The volume per atom of Ti2Sn (P6_3/mmc) is calculated at several values of pressure with PBEsol in VASP, until it reaches 16.50 Å³ to within 0.06 Å³. The settings open to calculation are limited to 0, 2.5, 5, 7.5 and 10 GPa.

At 0 GPa, the first calculation gives 17.68 Å³. At this stage the result is too high. It is known that pressure lowers the volume per atom, so the search moved to 2.5 GPa, which gave 17.34 Å³. Continuing in the same direction, the next run at 5 GPa gives 17.04 Å³. A straight line through the last two runs reaches the target at about 9.5 GPa. The nearest available setting is 10 GPa, which gives 16.50 Å³. The result is within the tolerance, and no further runs are needed.

All runs described above are listed below in the order in which they were carried out.

| pressure (GPa) | volume per atom (Å³) |
|---|---|
| 0 | 17.68 |
| 2.5 | 17.34 |
| 5 | 17.04 |
| 10 | 16.50 |